My aim was a crystal with a formation energy of −1.77 eV/atom, within 0.10 eV/atom, chosen from 12 crystals that contain barium. I calculated each candidate's formation energy in turn with SevenNet-l3i5 in SevenNet.

Here is the mean atomic mass of each candidate, known in advance:

| candidate | mean atomic mass (u) |
|---|---|
| BaCaZr2O6 (Cmmm) | 45.6 |
| BaNb2Al2Pb3O12 (I4mm) | 59.5 |
| BaCdSb2 (I4/mmm) | 123.3 |
| BaSrSnPbO6 (I-4) | 64.7 |
| BaSrLiReO6 (F-43m) | 51.4 |
| BaTaO3 (P6_3/mmc) | 73.3 |
| BaZrAl2O6 (P4/mmm) | 37.9 |
| BaTaAsO2 (P4/mmm) | 85.0 |
| BaSr2Zr3O9 (P-3m1) | 48.7 |
| BaCaHf2O6 (Pm) | 63.0 |
| Ba2VBiN4 (P4mm) | 73.8 |
| BaSc2Si2O8 (P-3) | 31.6 |

In earlier results for crystals that contain barium, a higher mean atomic mass is mostly paired with a higher formation energy. I used that pattern to decide which candidate to try.

I started with BaSc2Si2O8, which gives −3.12 eV/atom.

The value is too low, so the next candidate has a higher mean atomic mass: BaSrSnPbO6, at 64.7 u, giving −1.93 eV/atom.

The linear estimate from the last two results is a mean atomic mass of about 69.2 u. BaTaO3, with 73.3 u, is nearest among those left and gives −2.78 eV/atom.

The rule of thumb failed for BaTaO3, whose result moved away from the target. So the mean atomic mass is only part of the picture, and I continued. Since the value is too low, I chose BaTaAsO2, with a mean atomic mass of 85.0 u, which is higher. The result is −1.80 eV/atom.

That value is what I was looking for, so the search ends with this crystal.